Screening crystals that contain germanium for a target band gap

I looked for a band gap of 3.887 eV, within 0.100 eV, among 8 crystals that contain germanium. Each candidate was calculated in turn, using PBE in GPAW 26.7.0. Before these runs, the structures were relaxed with a different method, PBEsol.

The table lists the mean atomic mass of each candidate. These values were known beforehand.

```
candidate   structure  mean atomic mass (u)
Ni3PtGe4         Cmmm                 82.71
Pd2SiGe        Pmn2_1                 78.39
SiGeSn2O8        Immm                 38.84
GeF2       P2_12_12_1                 36.88
Si5Ge7             Cm                 54.07
Cs2GeSnI6        P4/m                121.86
GeTe2O6        P2_1/c                 47.09
LuTaGe2O6       Fm-3m                 59.72
```

Among crystals that contain germanium, a higher mean atomic mass mostly goes with a smaller band gap. That guides the choice here.

The first run was for Ni3PtGe4. It gave a band gap of 0.000 eV.

The value was too low, so the next candidate needed a lower mean atomic mass. GeF2 has 36.88 u. Its result was 3.947 eV.

That matches 3.887 eV within the tolerance. This is the one. It took two runs.